### Selecting from crystals of space group Fm-3m by effective electron mass

The target is an effective electron mass of 0.966 mₑ within 0.030 mₑ. Candidates are 8 crystals of space group Fm-3m, calculated successively with WC in Quantum ESPRESSO.

From earlier calculations, the candidates have the following minimum direct gaps:

| candidate | minimum direct gap (eV) |
|---|---|
| K3Sb | 0.88 |
| Na2TaNbO6 | 1.93 |
| KSbF6 | 5.30 |
| NaSbF6 | 4.97 |
| K3Bi | 0.32 |
| K2TaNbO6 | 1.80 |
| Rb2TaNbO6 | 1.72 |
| Cs2TaNbO6 | 1.54 |

The choice is guided by earlier results for crystals of space group Fm-3m: those with a larger minimum direct gap mostly have a larger effective electron mass.

First, Na2TaNbO6 is calculated: 0.397 mₑ.

The result falls short of the target. Next is NaSbF6, with a larger minimum direct gap of 4.97 eV, which yields 0.961 mₑ.

This crystal meets the target of 0.966 mₑ, ending the search after two runs.